**Ag3Sb (Pmm2): setting the volume per atom by varying the strain along [100] under uniaxial stress**

At which strain along [100] under uniaxial stress does the volume per atom of Ag3Sb (Pmm2) come to 19.647 Å³, within 0.007 Å³? This was determined from r2SCAN calculations in VASP. It should be kept in mind that calculations are possible at -1.6, -0.8, 0, +0.8 and +1.6 % and at no other settings.

A first calculation was made at 0 %, giving 19.681 Å³.

The value so far is too high. Since stretching a crystal usually gives it more volume, the next run uses -1.6 %, which gives 19.608 Å³.

A linear estimate from the last two runs puts the target at about -0.75 %. The closest setting available, -0.8 %, was used and gives 19.645 Å³.

The result is close enough to the target of 19.647 Å³, and three runs were needed in total.